Search over biaxial strain in the (100) plane for a set density in BiI (C2/m)

At what biaxial strain in the (100) plane does the density of BiI (C2/m) reach 6.752 g/cm³, within 0.006 g/cm³? Calculations with r2SCAN+D3(BJ) in VASP 6.6.1 answer this. Runs are available only at -0.5, 0, +0.5 and +1 %.

At 0 %, the first result is 6.821 g/cm³. A value that is too high calls for a change of setting. It is known that stretching a crystal usually lowers its density. This points to +0.5 %. With +0.5 %, the value is 6.789 g/cm³. The last two points, joined by a straight line, meet the target at about +1.08 %. The closest setting on offer is +1 %. There the value is 6.751 g/cm³. That is within the allowed distance from 6.752 g/cm³. The search is complete.